# Setting the volume per atom of Fe2PbAs2H2O10 (C2/m) by adjusting the biaxial strain in the (100) plane

At what biaxial strain in the (100) plane does Fe2PbAs2H2O10 (C2/m) get a volume per atom of 11.611 Å³, within 0.020 Å³? Calculations with PBE in VASP answer that. The available runs are at -3, -2, -1 and 0 %, and computing at any other setting was not possible.

I began at 0 % and got 12.045 Å³. Here the physics helps: stretching a crystal usually gives it more volume. With the current value too high, the search moves to -2 %, giving 11.743 Å³. The last two results, joined by a straight line, hit the target at roughly -2.9 %. So next is -3 %, giving 11.607 Å³. Close enough: the result is within tolerance, and three runs were needed in total.